Task: find the biaxial strain in the (001) plane at which Zn3TeS2 (I-4m2) has a volume per atom of 22.240 Å³ ± 0.030 Å³, using Stillinger-Weber in LAMMPS. Calculations are limited to the settings -4.5, -3, -1.5 and 0 %.

Starting point: 0 %, giving 22.811 Å³. The value so far is too high. Since stretching a crystal usually gives it more volume, the next setting is −1.5 %, which gives 22.598 Å³. A linear estimate based on the last two runs gives about −4.0 %. The closest setting available is −4.5 %, with 22.247 Å³. That meets the target 22.240 Å³ within the tolerance. Search complete after three runs.

Table of the runs described above, in the order made:

| strain (%) | volume per atom (Å³) |
|---|---|
| 0 | 22.811 |
| −1.5 | 22.598 |
| −4.5 | 22.247 |